Which of 16 arsenic-doped crystals has a substitution energy of 9.3 eV, within 0.4 eV? Substitution energy is calculated one candidate at a time with r2SCAN in the unnamed code.

The change in volume per atom of each candidate is known from earlier calculations.

```
candidate,crystal structure,defect,change in volume (%)
Mg2Zn3O5,R3m,"As-doped, cell of 40 atoms",3.578
ZnCu2GeS4,Pmn2_1,"As-doped, cell of 32 atoms",0.966
BaZn2P2,I4/mmm,"As-doped, cell of 25 atoms",0.831
Sc2O3,R-3c,"As-doped, cell of 40 atoms",3.933
Si3Ge2,C2/m,"As-doped, cell of 40 atoms",-0.208
ScPd6Sb,P4/mmm,"As-doped, cell of 32 atoms",-0.813
Ta2Si,Ibam,"As-doped, −1% biaxial strain in the (100) plane, cell of 24 atoms",0.185
Pb3SeS2,I4/mmm,"As-doped, cell of 30 atoms",-0.210
ZrSiO4,I4_1/a,"As-doped, cell of 24 atoms",7.567
Mg2InSbN4,Pmn2_1,"As-doped, cell of 32 atoms",-2.088
CdCu2SnSe4,I-42m,"As-doped, cell of 32 atoms",-0.247
ZnAlNO,Pca2_1,"As-doped, cell of 32 atoms",5.161
Pb4TeSeS2,R3m,"As-doped, cell of 32 atoms",-0.920
Co3NiSi8,Pmmm,"As-doped, cell of 24 atoms",0.976
GeSnSeS3,P1,"As-doped, cell of 36 atoms",-0.217
BeCd3S4,P-43m,"As-doped, cell of 32 atoms",0.834
```

The choice is guided by earlier results for arsenic-doped crystals: where the change in volume per atom is larger, the substitution energy is mostly higher. As-doped ZnCu2GeS4 first: 1.5 eV. The result is too low, so As-doped ZrSiO4 follows, its change in volume per atom larger at 7.567 %. Result 9.4 eV. That meets the target. The search ends with this crystal after two runs.